Among 12 crystals that contain tin, we looked for a minimum direct gap of 1.917 eV to within 0.090 eV, calculating one candidate at a time with PBE in GPAW. Structure relaxation had been done in advance, with PBEsol. For each candidate, the mean atomic mass was known beforehand:

```
candidate          structure  mean atomic mass (u)
CaSnO3      cubic perovskite                 41.36
MgSnO3                   R3c                 38.20
Ge2SnTe2Se              P3m1                 99.69
In2SiSnO7                 Cm                 44.40
SrHfTiSnO6             F-43m                 52.87
ZrSn3O6               P4/mmm                 54.33
BeSnP2                 I-42d                 47.42
BaSn2PbO6             P4/mmm                 67.79
Sc2Ni2SnTe               R3m                 75.60
ZrGe2SnO8               Cmmm                 40.27
Sn2PbTe2Se              P3m1                129.80
Na2SnSe3                 P-1                 66.93
```

We used a trend from earlier results for crystals that contain tin: those with a higher mean atomic mass mostly have a smaller minimum direct gap. For Sc2Ni2SnTe, the first candidate, the result was 0.786 eV. This was too low, so a crystal with a lower mean atomic mass came next: ZrGe2SnO8, whose mean atomic mass is 40.27 u. It gave 1.851 eV. That matched the target of 1.917 eV, and no further crystals were checked.